Using r2SCAN+D3(BJ) in the unnamed plane-wave code, we calculate the effective electron mass of 8 crystals of space group P-3m1 one by one until one reaches 0.440 mₑ, within 0.040 mₑ.

The table below lists the band gap of each candidate, taken from earlier calculations.

```
candidate    band gap (eV)
Pt3SnS8               1.04
AlInCu2Se4            0.99
PtSn3S8               1.62
AlInCu2O4             1.06
Zr3Hf4TiS16           0.86
MgMn2O8               1.83
AlGaAg2O4             1.34
AlInCu2S4             1.41
```

For crystals of space group P-3m1, previous results suggest a simple guide: where the band gap is larger, the effective electron mass is mostly larger as well. The candidates are picked with this in mind.

For AlInCu2Se4, the first candidate, the calculated effective electron mass is 0.313 mₑ.

Since the result lies below the target, we turn to a crystal with a larger band gap. This is Pt3SnS8, at 1.04 eV, and it gives 0.450 mₑ.

This crystal meets the target of 0.440 mₑ, and the search stops after two runs.